### Tuning the mean nearest-neighbour distance of HfTi3N4 (R-3m) by strain along [0001] under uniaxial stress

For HfTi3N4 (R-3m), the question was at which strain along [0001] under uniaxial stress its mean nearest-neighbour distance would equal 2.1310 Å, to within 0.0006 Å. Runs with PBEsol in Quantum ESPRESSO were made to answer it. Only the settings -1, 0, +1 and +2 % were available for the runs.

The search began at +1 %, which gave 2.1359 Å. Because stretching a crystal usually moves its atoms apart, and the value obtained so far was too high, the appropriate next setting was 0 %. It gave 2.1329 Å. A straight line through the last two runs reached the target at about −0.6 %. The nearest available setting was −1 %, which gave 2.1299 Å. The target of 2.1310 Å lay between the results for −1 % and 0 %, which were neighbouring settings, but neither result was within the tolerance. The closer of the two was −1 %, with 2.1299 Å. A straight line between the two results reached the target at about −0.6 %.